The question to be answered is which of 9 crystals that contain tellurium has a volume per atom of 32.099 Å³, within 0.500 Å³. The volume per atom is calculated for one candidate at a time with PBEsol in VASP.

The search is guided by the mean atomic mass, which is known for each candidate and given in the table below.

<table>
<tr><th>candidate</th><th>structure</th><th>mean atomic mass (u)</th></tr>
<tr><td>Pb4TeS3</td><td>Cm</td><td>131.6</td></tr>
<tr><td>ZrVTeS7</td><td>P1</td><td>49.4</td></tr>
<tr><td>Mg2CdHg3Te6</td><td>C2</td><td>127.4</td></tr>
<tr><td>Cu3SbTe2S2</td><td>C2</td><td>79.0</td></tr>
<tr><td>V2MnCuTe7</td><td>C2</td><td>101.2</td></tr>
<tr><td>Cu2TeS</td><td>I-42d</td><td>71.7</td></tr>
<tr><td>ZnCd2Te3</td><td>Cmc2_1</td><td>112.2</td></tr>
<tr><td>Na2Ag2TeS</td><td>P4mm</td><td>70.2</td></tr>
<tr><td>Tl2BiSbTe4</td><td>C2/m</td><td>156.2</td></tr>
</table>

Earlier results for crystals that contain tellurium show a tendency for a higher mean atomic mass to go with a larger volume per atom, and this tendency guides the search. For ZrVTeS7, taken first, the volume per atom comes out as 19.189 Å³. As the result is too low, Mg2CdHg3Te6 is taken next, its mean atomic mass of 127.4 u being higher. The calculation gives 34.117 Å³. A straight line through the last two results puts the target at a mean atomic mass of about 116.9 u. Of the remaining candidates, ZnCd2Te3 comes nearest (112.2 u), and it gives 32.002 Å³. Since the target of 32.099 Å³ is met within the tolerance, this crystal is taken as the answer.